## Which of the crystals of space group P6_3/mmc has the wanted Debye temperature

Which of 12 crystals of space group P6_3/mmc has a Debye temperature of 497 K, within 20 K? The Debye temperature is calculated for one candidate at a time with PBEsol in the unnamed code.

The table lists the mean nearest-neighbour distance of each candidate, taken from earlier calculations.

| candidate | mean nearest-neighbour distance (Å) |
|---|---|
| TaB2 | 1.951 |
| Nb2Al3Ni | 2.550 |
| TiAg3 | 2.840 |
| Zr2GaC | 2.451 |
| Ba3BPO3 | 2.129 |
| Ta2Al3C4 | 2.048 |
| GaInO3 | 1.991 |
| InTlS2 | 2.765 |
| Nb3AlC2 | 2.290 |
| CeNiAs | 2.571 |
| Zr2AlC | 2.467 |
| Ti3Al3C5 | 2.045 |

Earlier results for crystals of space group P6_3/mmc show that a larger mean nearest-neighbour distance mostly goes with a lower Debye temperature. This guides the choice of candidates. The search starts with TiAg3. The result is 263 K. The value falls short. Moving to a smaller mean nearest-neighbour distance, the next candidate is Zr2GaC (2.451 Å). It gives 485 K. This crystal is the one sought. The search ends.